**Crystals of space group P-42_1m: selection by electronic permittivity**

One of 11 crystals of space group P-42_1m is to be found whose electronic permittivity is 4.63, to within 0.08. PBE calculations in VASP 6.6.1 treat one candidate at a time. Table: band gap for each candidate, from earlier calculations.

```
candidate  band gap (eV)
ZrTiO4             2.264
ZrHfO4             3.729
HfGeO4             2.287
ZrSiO4             2.734
HfTiO4             2.266
HfSiO4             3.151
TiGeO4             1.460
HgWTeO6            2.295
SnSiO4             1.732
SiGeO4             2.631
TiSiO4             1.580
```

Since earlier results for crystals of space group P-42_1m mostly pair a larger band gap with a lower electronic permittivity, the search is guided by the band gap.

First candidate: HfSiO4, with 4.31.

The result is below the target. A smaller band gap is needed, so ZrSiO4 (2.734 eV) comes next and gives 4.62.

This matches the target of 4.63, so this crystal is the one sought. The search ends after two runs.